**Cd5Te2SeS2 (R3m): search over strain along [0001] under uniaxial stress for a target volume per atom**

Goal: a volume per atom of 29.779 Å³ for Cd5Te2SeS2 (R3m), within 0.010 Å³, by tuning the strain along [0001] under uniaxial stress. Calculations: PET-MAD-S 1.6 in UPET. My runs have to be done at one of -2.25, -1.5, -0.75 and 0 %.

First setting tried: -2.25 %. Result: 29.515 Å³. So far the result is too low. I know that stretching a crystal usually gives it more volume, so the next setting to try was -0.75 %. It gave 29.676 Å³.

By a straight line through the last two results, the target lies at about +0.21 %. I ran the nearest setting, 0 %, and got 29.773 Å³. Close enough to 29.779 Å³. Search done.